# Finding the pressure that gives CaMg2HgO4 (R3m) a chosen volume per atom

For CaMg2HgO4 (R3m), which pressure gives a volume per atom of 10.963 Å³? Within 0.060 Å³ is close enough. Calculations with PBE+D3(BJ) in VASP 6.6.1 will tell. Only a fixed set of settings is allowed: 0, 5, 10, 15 and 20 GPa.

We start at 0 GPa. The result is 11.715 Å³.

The current value is too high. It is known that pressure lowers the volume per atom. This points towards 10 GPa, which gives 10.976 Å³.

The target is met, so the search finishes.